Using CP2K and PBE+D3(BJ), we sought the pressure at which the band gap of Cs2Pb2I3Cl3 (P-4m2) comes to 1.20 eV, with a tolerance of 0.03 eV. The possible settings are 0, 1.5, 3 and 6 GPa, and no others.

A first calculation at 0 GPa yields 1.73 eV. Since the first run was already at an end of the range and came out too high, all remaining settings lie on one side. 1.5 GPa is next and gives 1.58 eV.

A linear estimate from the last two runs puts the target at about 5.3 GPa, so we run the closest setting, 6 GPa, and get 1.20 eV. This lies close enough to the target of 1.20 eV, and the search is complete after three runs.